Finding the thickness of a hydrogen-capped film with (110) faces at which SiGe (zinc blende) reaches a target minimum direct gap

Here is how I found the thickness of a hydrogen-capped film with (110) faces at which SiGe (zinc blende) has a minimum direct gap of 0.916 eV, to within 0.050 eV. All runs were done with LDA in CP2K 2026.2. I should add that I can only run the calculations at 3.9, 7.9, 11.8 and 15.7 Å and at nothing in between.

At 15.7 Å, the first calculation came out at 0.823 eV. With the first run at the very end of the range and its value too low, there was just one direction left to go. 7.9 Å came next and gave 1.219 eV.

I then tried 11.8 Å, between 7.9 Å and 15.7 Å, since the target lies between the results at those two settings. The result was 0.942 eV. Since this lies within the tolerance, the search was complete after three runs.

Here are all the runs I just described, in the order I made them:

| thickness (Å) | minimum direct gap (eV) |
|---|---|
| 15.7 | 0.823 |
| 7.9 | 1.219 |
| 11.8 | 0.942 |